Tuning the mean nearest-neighbour distance of Hf2Sn2Se5S3 (Pm) through the share of Se replaced by Te

For Hf2Sn2Se5S3 (Pm), the goal is a mean nearest-neighbour distance of 2.60 Å within 0.01 Å, and PBE+D3(BJ) calculations in VASP are used to find the share of Se replaced by Te that achieves it. Only the settings 0, 20, 60, 80 and 100 % were available for the calculations, and any answer must be drawn from them.

Starting at 80 %, the calculation returns 2.67 Å. The value is too high. Because one run cannot indicate the direction, a second one at 20 % is needed, and it gives 2.62 Å.

Since the last change was in the right direction but too small, we go further to 0 % and obtain 2.60 Å. The result falls within the tolerance, which ends the search after three runs.